Among 11 crystals of space group I-42m, we look for one whose transverse speed of sound equals 2.12 km/s within 0.05 km/s. GPAW calculates the transverse speed of sound at the r2SCAN level for one candidate at a time.

We already know the volume per atom of each candidate from earlier calculations, listed here.

```
candidate   volume per atom (Å³)
AlCd2AuTe4                 32.39
NaMg2AlSe4                 26.40
Cu2HgBr4                   27.77
InCd2AgSe4                 28.40
InCd2CuS4                  23.22
Mg2AlCuSe4                 23.96
NbCu3Te4                   26.95
In2CdSnP4                  25.54
Ga2CdGeAs4                 24.02
NaAlCd2Te4                 34.58
In2CdSnAs4                 28.30
```

Within crystals of space group I-42m, a larger volume per atom mostly means a lower transverse speed of sound, as earlier results show. This trend steers the selection.

1. The first candidate is Mg2AlCuSe4, with a transverse speed of sound of 2.36 km/s.
2. Above target. Next comes In2CdSnP4, with a larger volume per atom (25.54 Å³), and the result is 2.65 km/s.
3. The result for In2CdSnP4 moves away from the target, against the rule of thumb, so volume per atom is not the only factor. The search continues. To bring the value down, we pick a crystal with a larger volume per atom, InCd2AgSe4 at 28.40 Å³. It gives 1.60 km/s.
4. The straight line through the two latest results hits the target near a volume per atom of 26.98 Å³. NbCu3Te4, at 26.95 Å³, is the nearest remaining choice and returns 1.46 km/s.
5. NbCu3Te4 breaks the rule of thumb and moves the value away from the target. Other factors besides volume per atom clearly matter, so the search proceeds. To raise the value, we pick a crystal with a smaller volume per atom, NaMg2AlSe4 at 26.40 Å³. It gives 2.07 km/s.

This crystal meets the target of 2.12 km/s, so the search ends after five runs.